### Screening crystals that contain germanium for maximum zone-centre phonon frequency without LO shift

The aim is a crystal among 12 crystals that contain germanium whose maximum zone-centre phonon frequency without LO shift is 571.93 cm⁻¹, within 30.00 cm⁻¹. The maximum zone-centre phonon frequency without LO shift is obtained with MACE-MPA-0 in MACE for one candidate after another.

The mean atomic mass is already known for each candidate:

```
candidate	mean atomic mass (u)
TaW2Si5Ge (Cm)	85
GeSiO3 (Amm2)	30
SiGe5Sn4 (Imm2)	87
GeSeS (I2_12_12_1)	61
WSiGe (Fmm2)	95
Ca2GeO4 (P2_1/c)	31
LiLaAu4Ge4 (P4mm)	122
Mg3GeO4 (Cmmm)	26
Ge3Sn3P8 (R-3m)	59
AgAuPd2Ge2 (P3m1)	110
Si2GePbO8 (P3m1)	39
ZnCdGePbO6 (R3)	55
```

Earlier data on crystals that contain germanium show that the maximum zone-centre phonon frequency without LO shift is mostly lower where the mean atomic mass is higher. This holds for crystals that contain germanium and directs the search.

TaW2Si5Ge comes first and gives a maximum zone-centre phonon frequency without LO shift of 372.09 cm⁻¹. Too low, so the search moves to a lower mean atomic mass. Ge3Sn3P8, with 59 u, gives 318.62 cm⁻¹. Ge3Sn3P8 goes against the rule of thumb and moves away from the target. Other factors than the mean atomic mass play a part, and the search goes on. With the value too low, the next candidate is GeSiO3, with a lower mean atomic mass (30 u). It yields 869.91 cm⁻¹. Linear estimation places the target at a mean atomic mass near 46 u. Among the candidates left, Si2GePbO8 lies nearest, at 39 u, and its result is 1095.51 cm⁻¹. The result for Si2GePbO8 moved away from the target, against the rule of thumb. So the mean atomic mass is not all that counts, and the search goes on. Since the value is above the target, ZnCdGePbO6 is chosen for its higher mean atomic mass of 55 u. Its result is 566.49 cm⁻¹. This crystal meets the target of 571.93 cm⁻¹, so the search stops here.